**The formation energy of crystals that contain hafnium: picking a crystal that meets a target**

Our goal is a crystal with a formation energy of −3.079 eV/atom, allowing 0.100 eV/atom either way. There are 11 crystals that contain hafnium to choose from, and each calculation, done with LAK in VASP, covers one of them. We start from the mean nearest-neighbour distance of the candidates, which earlier calculations provide:

| candidate | mean nearest-neighbour distance (Å) |
|---|---|
| CaHf2PbO6 (Pmm2) | 2.1128 |
| HfGeN2 (P4/mmm) | 2.2844 |
| Hf2SiGeO8 (C2/m) | 1.8740 |
| HfW2C3 (P-3m1) | 2.2136 |
| HfTiSn2O6 (Amm2) | 1.9768 |
| HfSiO4 (Cmmm) | 1.8475 |
| HfMo2C3 (P-3m1) | 2.2233 |
| Hf2Ta2NbC5 (Imm2) | 2.2608 |
| HfNb2C3 (P-3m1) | 2.2815 |
| ZrHfPb2O6 (I4mm) | 2.1438 |
| HfSiSn2O8 (Immm) | 1.9148 |

To choose the next candidate, we use a trend from earlier results for crystals that contain hafnium: where the mean nearest-neighbour distance is larger, the formation energy is mostly higher too.

As a first try we take HfMo2C3. The calculated formation energy is −0.263 eV/atom. Too high a result points to a smaller mean nearest-neighbour distance, and Hf2SiGeO8, at 1.8740 Å, is calculated next, yielding −3.022 eV/atom. That matches the target of −3.079 eV/atom, so the search ends with this crystal.